Which biaxial strain in the (001) plane gives MnPbO4 (Cmmm) the wanted mean nearest-neighbour distance

The task is to find the biaxial strain in the (001) plane that gives MnPbO4 (Cmmm) a mean nearest-neighbour distance of 1.927 Å within 0.001 Å. Each run is an AM05 calculation in SIESTA 5.4.2. Only -3.6, -2.4, -1.2 and 0 % are available as settings for the runs.

The first run is at 0 % and gives 1.941 Å.

So far the value is too high. The next setting follows from the fact that stretching a crystal usually moves its atoms apart, which points to -2.4 %. Its result is 1.927 Å. That result is within the tolerance of the target, which ends the search.